Looking through crystals that contain tungsten for a target value of formation energy

Using VASP with TPSS, candidates among 11 crystals that contain tungsten are calculated one by one until one has a formation energy of -1.00 eV/atom, within 0.08 eV/atom. From previous calculations, the mean nearest-neighbour distance of each candidate is listed below.

```
candidate         mean nearest-neighbour distance (Å)
TiAlPtW (P4mm)                                 2.6894
WMo2Si6 (C222)                                 2.5562
CoNiIrW (Pmmm)                                 2.5791
WMoN2 (P-3m1)                                  2.1870
TaW2Mo3 (P4/mmm)                               2.7447
PtW3 (Pm-3n)                                   2.5694
W2MoN3 (P-62c)                                 2.1881
WO3 (P4/nmm)                                   1.8451
WSiO4 (P-42_1m)                                1.8071
Ta2WN3 (P-6)                                   2.0818
Au3W (Fm-3m)                                   2.8044
```

Earlier results for crystals that contain tungsten show that those with a larger mean nearest-neighbour distance mostly have a higher formation energy. This guides the choice.

1. Run 1 is Au3W. Result: 0.54 eV/atom.
2. Since the value is too high, a crystal with a smaller mean nearest-neighbour distance is chosen next. This is WMoN2, with 2.1870 Å, and it gives -0.33 eV/atom.
3. To bring the value down, WO3 is chosen (mean nearest-neighbour distance 1.8451 Å, smaller). Result: -2.07 eV/atom.
4. On a linear estimate, the required mean nearest-neighbour distance is about 2.0553 Å. The nearest remaining crystal, Ta2WN3 with 2.0818 Å, gives -0.74 eV/atom.

Nothing found. The rule and the results so far put the wanted mean nearest-neighbour distance between 1.8451 Å and 2.0818 Å. No candidate left untried lies in that window. Nearest was Ta2WN3, at -0.74 eV/atom.